### Search among crystals of space group R3 for a given minimum direct gap

Of 12 crystals of space group R3, the one whose minimum direct gap equals 5.12 eV to within 0.10 eV is to be identified. Calculations are done singly, with HSE06 using VASP 6.6.1. The crystal structures were relaxed beforehand with PBEsol.

The mean atomic mass is already known for every candidate and is listed below.

| candidate | mean atomic mass (u) |
|---|---|
| TiRuBi2O6 | 66 |
| HfTiMn2O6 | 43 |
| GeSb2O6 | 46 |
| Li2TaNbO6 | 38 |
| ZrCdAu6Se6 | 133 |
| PbSb2O6 | 61 |
| SnSb2O6 | 51 |
| Y2GaInO6 | 46 |
| Ce2SnPbO6 | 70 |
| Li2ZrMoO6 | 30 |
| BaTiFe2O6 | 39 |
| Y2ScAlO6 | 35 |

The choice is guided by a trend seen in earlier results for crystals of space group R3: where the mean atomic mass is higher, the minimum direct gap is mostly smaller. Starting with HfTiMn2O6, the result was 3.48 eV. The value lies below the target. The next calculation was for Y2ScAlO6, which has a lower mean atomic mass (35 u), and the result was 6.50 eV. The straight line through the two latest results met the target at a mean atomic mass of about 39 u, and BaTiFe2O6, at 39 u, was the nearest candidate left. It gave 3.06 eV. As the value is too low, the search moved to a lower mean atomic mass, choosing Li2TaNbO6 (38 u). The calculation gave 5.10 eV. The result matches the target of 5.12 eV, so this is the crystal that was looked for. The search took four runs.